We look among 9 crystals that contain titanium for one whose maximum zone-centre phonon frequency without LO shift equals 244 cm⁻¹ to within 20 cm⁻¹. Each candidate in turn receives a MACE-MPA-0 calculation in MACE.

The table below gives the known mean atomic mass of each candidate.

| candidate | structure | mean atomic mass (u) |
|---|---|---|
| TiOsSb | P31m | 120.0 |
| TiMoGe | I4/mmm | 72.1 |
| Ba3HfTi2O9 | Amm2 | 55.3 |
| KTi2TaO6 | P4mm | 41.2 |
| HfTi2NbO8 | P2 | 41.3 |
| TiTaNb2C4 | P3m1 | 57.8 |
| Mg2HfTiO6 | P4mm | 37.1 |
| LuTiSi | P4/nmm | 83.6 |
| SrTiO3 | R3m | 36.7 |

The choice of the next candidate follows a trend seen in earlier results for crystals that contain titanium: a higher mean atomic mass mostly comes with a lower maximum zone-centre phonon frequency without LO shift.

The search starts with SrTiO3. Its maximum zone-centre phonon frequency without LO shift is 546 cm⁻¹. This result is too high, so we turn to a crystal with a higher mean atomic mass: TiMoGe, whose mean atomic mass is 72.1 u. It gives 244 cm⁻¹. Here the result agrees with the target of 244 cm⁻¹, which identifies this crystal as the one sought.